The target is a band gap of 1.668 eV for SrTiO3 (P6_3/mmc), with a tolerance of 0.010 eV. The setting varied is biaxial strain in the (0001) plane. Each run is a PBE calculation in VASP 6.6.1. Calculations can be run at 0, +1.2, +2.4 and +3.6 % and at no other settings.

The search starts at 0 %. The result there is 1.792 eV.
The search began at the end of the range. That first value was too high. So the remaining settings all lie on one side. Next comes +1.2 %, which gives 1.730 eV.
The next setting comes from a straight line through the last two runs, which gives about +2.4 %. The nearest available choice is +2.4 %. The run there gives 1.662 eV.
That is within the allowed distance from 1.668 eV. The search is complete.